One at a time, 9 films with (010) faces that contain sulfur are calculated with PBE in GPAW 26.7.0 until one has an electron affinity of 3.655 eV, within 0.040 eV.

Earlier calculations supply the following values of mean nearest-neighbour distance:

| candidate | crystal structure | film | mean nearest-neighbour distance (Å) |
|---|---|---|---|
| MgMnS2(010) | Cm | 3.6 Å | 2.3909 |
| Ag2GeS3(010) | Cmc2_1 | 7.0 Å | 2.2973 |
| AgBiS(010) | Pnma | 4.4 Å | 2.4582 |
| GeSnS2(010) | Cm | 4.0 Å | 2.5004 |
| SnS(010) | Pnma | 10.1 Å | 2.5582 |
| Pb5SeS4(010) | C2/m | 8.6 Å | 2.7629 |
| HfTiS4(010) | Pc | 17.9 Å | 2.4166 |
| SnPbTeS(010) | Cm | 8.8 Å | 2.7645 |
| Pb3TeSeS(010) | Imm2 | 9.5 Å | 2.9528 |

The choice is guided by earlier results for films with (010) faces that contain sulfur: where the mean nearest-neighbour distance is larger, values of electron affinity are mostly lower.

For MgMnS2(010), the first candidate, the electron affinity is 3.986 eV.

This is more than the target, which points toward a larger mean nearest-neighbour distance. GeSnS2(010), with 2.5004 Å, gives 3.636 eV.

This crystal is the one looked for, found after two runs.